I searched for the biaxial strain in the (100) plane at which the mean nearest-neighbour distance of NbAl5AgW2 (Fmm2) comes to 2.6299 Å, with a tolerance of 0.0009 Å, running r2SCAN in VASP. My runs are limited to -1, -0.5, 0, +0.5 and +1 %, with nothing in between.

First I tried 0 %. That gives 2.6244 Å.

So far the value is too low. We know that stretching a crystal usually moves its atoms apart, so the next setting I tried was +1 %. It gave 2.6326 Å.

From a linear estimate on the last two runs, the target should be at about +0.67 %. I went with +0.5 %, the nearest option, and it gives 2.6283 Å.

Between the neighbouring settings +0.5 % and +1 %, the result crosses 2.6299 Å, yet both miss the tolerance. The best I have is +0.5 %, at 2.6283 Å. If you draw a straight line between the two, it reaches 2.6299 Å at about +0.69 %.